Search over biaxial strain in the (0001) plane for LiCl (wurtzite). Goal: minimum optical phonon frequency = 62.93 cm⁻¹ within 0.40 cm⁻¹. Runs: PBEsol, Quantum ESPRESSO. Runs are available only at -2.4, -1.6, -0.8 and 0 %.

Run 1, at 0 %: 71.11 cm⁻¹. Result of the first run is above the target. That run already sat at the limit of the range, so the search can only move one way. -0.8 % gives 68.30 cm⁻¹. Estimate by straight line: -2.33 %. Next run at -2.4 %: 62.68 cm⁻¹. This is within the tolerance around the target of 62.93 cm⁻¹, so the search ends here after three runs.